### Finding the biaxial strain in the (001) plane that gives NiSi (Pnma) a target mean nearest-neighbour distance

The goal is a mean nearest-neighbour distance of 2.2542 Å, within 0.0006 Å, for NiSi (Pnma), and the setting we vary is the biaxial strain in the (001) plane. All runs use r2SCAN in VASP 6.6.1. The settings open to us are -1.5, -1, -0.5 and 0 %, and no runs are possible in between.

At 0 %, the first calculation yields 2.2652 Å. Our current value is too high. Physics points the way here: stretching a crystal usually moves its atoms apart. Following that, we moved to −0.5 % and obtained 2.2615 Å. A linear estimate based on the last two runs suggests about −1.49 %, so the next run is at −1.5 %, which comes out at 2.2541 Å. This lies within the tolerance of the target, so the search ends here, after three runs.

Here is the full list of runs from this page, kept in the order we ran them.

```
strain (%)  mean nearest-neighbour distance (Å)
0                                        2.2652
−0.5                                     2.2615
−1.5                                     2.2541
```